# Searching crystals of three elements for a chosen band gap

Which of 14 crystals of three elements has a band gap of 5.89 eV, within 0.20 eV? We calculate the band gap of one candidate at a time with WC in GPAW. We take the structures as relaxed with r2SCAN and do not relax them again. The mean atomic mass of every candidate is already known, as the table below lists.

```json
[
  {"candidate": "GeSnO4", "structure": "Pmmm", "mean atomic mass (u)": 42.56},
  {"candidate": "TaNbN2", "structure": "Pmmn", "mean atomic mass (u)": 75.47},
  {"candidate": "ZnPb2O3", "structure": "C2/m", "mean atomic mass (u)": 87.96},
  {"candidate": "AlPO4", "structure": "C222_1", "mean atomic mass (u)": 20.33},
  {"candidate": "Al6As5P", "structure": "Cm", "mean atomic mass (u)": 47.29},
  {"candidate": "PbSO3", "structure": "P2_1/m", "mean atomic mass (u)": 57.45},
  {"candidate": "Hg2Pb3Te5", "structure": "C2/m", "mean atomic mass (u)": 166.08},
  {"candidate": "NaAgSe", "structure": "I4/mmm", "mean atomic mass (u)": 69.94},
  {"candidate": "GaAl3As4", "structure": "Pm", "mean atomic mass (u)": 56.29},
  {"candidate": "YSc5N6", "structure": "P-3m1", "mean atomic mass (u)": 33.14},
  {"candidate": "Na3GaF6", "structure": "Fm-3m", "mean atomic mass (u)": 25.27},
  {"candidate": "BaPtSi", "structure": "P2_13", "mean atomic mass (u)": 120.17},
  {"candidate": "TiNbN2", "structure": "Pmm2", "mean atomic mass (u)": 42.20},
  {"candidate": "TiSiO4", "structure": "P-3m1", "mean atomic mass (u)": 23.32}
]
```

In earlier results for crystals of three elements, candidates whose mean atomic mass is higher mostly have a band gap that is smaller. This guides which one the search tries. We begin with Hg2Pb3Te5, which gives 0.00 eV. Too low. We turn to Al6As5P, whose mean atomic mass is lower at 47.29 u, and obtain 1.31 eV. Since the value lies below the target, we choose AlPO4 for its lower mean atomic mass, 20.33 u. Its result is 5.79 eV. This crystal fits the target, and the search finishes after three runs.